### Screening crystals that contain silicon for a target minimum direct gap

Task: find which of 11 crystals that contain silicon has a minimum direct gap of 5.3 eV, within 0.1 eV. The minimum direct gap is calculated for one candidate at a time, with PW91 in SIESTA 5.4.2. Structures were not relaxed in these runs. They had been relaxed earlier with PBEsol. The search starts from the known mean atomic mass of each crystal, listed here.

```
candidate	structure	mean atomic mass (u)
HfSiSn2O8	P3m1	47.7
SiGeSn4O8	P3m1	50.3
Cd4SiGeO8	P3m1	48.5
TiSiSn2O8	P3m1	36.8
SiO2	rutile	20.0
SiGeO4	P2_1/c	27.5
Zr3SiO8	P-4m2	35.8
Si3SnC4	Cm	31.4
SiPbC2	P3m1	64.8
LaTaSi2O8	I-4m2	42.0
Mg2ZrSiO6	Pmm2	26.4
```

In earlier results for crystals that contain silicon, mean atomic mass and minimum direct gap mostly move in opposite directions. A higher mean atomic mass points to a smaller minimum direct gap. The next candidate is picked on that basis.

Start: HfSiSn2O8, with a minimum direct gap of 2.7 eV. Too low, so we look for a lower mean atomic mass. SiO2 has 20.0 u. It gives 5.3 eV. This crystal fits the target 5.3 eV. The search ends here, after two runs.